Finding the biaxial strain in its plane at which In2SeS (single layer) reaches a target band gap

Which biaxial strain in its plane gives In2SeS (single layer) a band gap of 1.995 eV, allowing 0.040 eV? The answer comes from calculations with PBEsol, run in VASP 6.6.1. Runs can only be done at -1.5, 0, +1.5 and +3 %. Nothing in between is available.

Starting at 0 %, the calculation returns 1.744 eV. Too low so far, and one run alone gives no direction. At -1.5 %, the second run yields 2.002 eV.

That is close enough to the target of 1.995 eV, so the search stops here after two runs. Interpolation puts the setting for exactly 1.995 eV at roughly -1.46 %.